## Finding the pressure that gives HfTi2GeO8 (P422) the wanted lattice parameter a

Here the target is a lattice parameter a of 4.9581 Å for HfTi2GeO8 (P422), within 0.0070 Å, and the quantity we vary is the pressure. Calculations are done with PET-OMat-S in UPET. Keep in mind that calculations are available only at 0, 5, 10, 15 and 20 GPa, so the answer has to be one of these settings.

The first run, at 0 GPa, gives 4.9989 Å. So far the result is too high. Recall that pressure usually shortens the lattice parameters. Following that, we try 10 GPa next and obtain 4.9188 Å. From the last two runs, a linear estimate gives roughly 5.1 GPa. The closest available choice is 5 GPa, where we find 4.9568 Å. This meets the target of 4.9581 Å within the tolerance, so no further runs are needed.

For reference, here are all the runs in the order they were carried out.

```
pressure (GPa),a (Å)
0,4.9989
10,4.9188
5,4.9568
```